The task was to set the biaxial strain in the (001) plane so that Ni4Si3Ge (Pm) had a mean nearest-neighbour distance of 2.302 Å, within 0.001 Å. Calculations with PBE in VASP answered it. Runs were possible only at -2.25, -1.5, -0.75 and 0 %.

We started at -2.25 %. The result was 2.290 Å. We had a value that was too low. The physics was clear: stretching a crystal usually moves its atoms apart. So -1.5 % came next. Its result was 2.294 Å. Fitting a straight line to the last two points gave about 0.00 %. At 0 %, the nearest available setting, the value was 2.303 Å. That met the tolerance. The search was over after three runs.